This record asks which of 8 films that contain sulfur has an ionisation energy of 5.974 eV, to within 0.050 eV. The ionisation energy is calculated for one candidate at a time with vdW-DF-C09 in SIESTA. The crystal structures had been relaxed beforehand with PBEsol, not with the method used for these calculations. Values of band gap from earlier calculations are listed for every candidate below.

<table>
<tr><th>candidate</th><th>crystal structure</th><th>film</th><th>band gap (eV)</th></tr>
<tr><td>CdPbSeS(11-20)</td><td>R3m</td><td>8.2 Å</td><td>1.302</td></tr>
<tr><td>Pb5Te2Se2S(11-20)</td><td>R3m</td><td>4.4 Å</td><td>1.444</td></tr>
<tr><td>Mg2Si2SO5(100)</td><td>–</td><td>12 Å, S at the surface</td><td>2.525</td></tr>
<tr><td>KCSN(010)</td><td>Pbcm</td><td>6.6 Å</td><td>4.365</td></tr>
<tr><td>Cd5Te2SeS2(11-20)</td><td>R3m</td><td>4.3 Å</td><td>2.263</td></tr>
<tr><td>RbInS2(110)</td><td>I-42d</td><td>7.8 Å</td><td>2.136</td></tr>
<tr><td>MgZn4Se4S(11-20)</td><td>R3m</td><td>8.0 Å</td><td>2.421</td></tr>
<tr><td>CuAgS(100)</td><td>Cmcm</td><td>3.9 Å</td><td>2.595</td></tr>
</table>

For films that contain sulfur, earlier results link a larger band gap to a higher ionisation energy in most cases, so candidates were chosen with this in mind. The first candidate is CuAgS(100), with an ionisation energy of 5.392 eV. Too low. Moving to a larger band gap, the search takes KCSN(010), at 4.365 eV, which returns 5.974 eV. This crystal is therefore the one sought, and the search ends here.